### Value of the pressure for a chosen lattice parameter b in GeSnTe2 (Pmn2_1)

The lattice parameter b of GeSnTe2 (Pmn2_1) should reach 11.624 Å, within 0.020 Å. The pressure needed for this is found from rev-vdW-DF2 calculations in VASP. Calculations are available only at the following settings: 0, 1, 2, 3 and 4 GPa.

The search begins at 0 GPa, with a result of 11.949 Å.

Because pressure usually shortens the lattice parameters and the value so far is too high, 2 GPa is the setting to try next. It gives 11.710 Å.

A linear estimate from the last two runs points to about 2.7 GPa. The closest setting available is 3 GPa, which gives 11.624 Å.

The result meets the target of 11.624 Å within the tolerance, so no further run is needed. The search took three runs.